In-plane stress of NiIrSi2 (Pmn2_1) and the biaxial strain in the (001) plane required for a given value

Calculations with PBE in VASP are carried out at several values of the biaxial strain in the (001) plane until the in-plane stress of NiIrSi2 (Pmn2_1) lies within 1.0 GPa of -10.8 GPa. The settings open to calculation are restricted to -3, -1.5, +1.5 and +3 %.

At -1.5 %, the starting point, the result is -5.3 GPa.

The search has so far produced a value that is too high. Because more stretching needs more tensile stress, it proceeds to -3 %, where the result is -11.1 GPa. This falls within the tolerance of the target, so the search ends.